In this example we have 11 crystals that contain germanium and want to find one whose Debye temperature is 463.61 K, within 30.00 K. The Debye temperature is calculated for one candidate at a time, using SevenNet-l3i5 in SevenNet 0.13.0.

The table below lists the mean nearest-neighbour distance of all candidates, taken from calculations done earlier.

| candidate | mean nearest-neighbour distance (Å) |
|---|---|
| Ni2PdPtGe4 (Pm) | 2.427 |
| Mn3Ni3Ge2 (R-3m) | 2.417 |
| MgGeAs2 (Pna2_1) | 2.502 |
| Hf2SiGe3N8 (R-3m) | 1.995 |
| Si4GeC5 (I-4) | 1.907 |
| YCu2SiGe (I4mm) | 2.518 |
| SiGeO4 (Cmmm) | 1.818 |
| Hf2SiGeO8 (Cmmm) | 1.884 |
| Co4NiGe10 (I4/mmm) | 2.425 |
| HfTiSiGeO8 (I-4m2) | 1.758 |
| FeSiGe (I4/mmm) | 2.363 |

For crystals that contain germanium, earlier results suggest that a larger mean nearest-neighbour distance usually goes together with a lower Debye temperature. This gives us a useful hint about which candidate to try next. A first calculation for Mn3Ni3Ge2 gives 302.70 K. To bring the value up toward the target, we pick a crystal with a smaller mean nearest-neighbour distance, namely FeSiGe with 2.363 Å. It yields 417.28 K. The result is too low. Following our rule, we turn to Si4GeC5, which has a smaller mean nearest-neighbour distance of 1.907 Å, and obtain 864.32 K. This is too high, so we next try a crystal with a larger mean nearest-neighbour distance: Hf2SiGe3N8, whose mean nearest-neighbour distance is 1.995 Å. It gives 447.86 K. This crystal therefore meets the target of 463.61 K within the tolerance, and the search stops after four runs.